**Determination of the biaxial strain in its plane at which PtSn2Se5S (single layer) attains a specified band gap**

The aim is a band gap of 1.15 eV (tolerance 0.01 eV) for PtSn2Se5S (single layer), to be reached by adjusting the biaxial strain in its plane. All runs are carried out with GPAW at the PBE level. The calculations were performed on structures previously relaxed at the PBEsol level. No settings other than 0, +1.5, +3 and +4.5 % are available for runs.

The search is begun at +3 %, where 1.22 eV is found. Too high a value is obtained, and with one run alone the direction cannot be judged. A second run at +4.5 % gives 1.25 eV.

A linear estimate from the last two results places the target near -0.5 %. The closest setting available is 0 %, which yields 1.07 eV. From a straight line through the two latest points, the target is expected at about +2.0 %. A run at +1.5 %, the nearest possible setting, gives 1.15 eV. Agreement with the target within the tolerance is reached, and the search is closed, four runs having been made.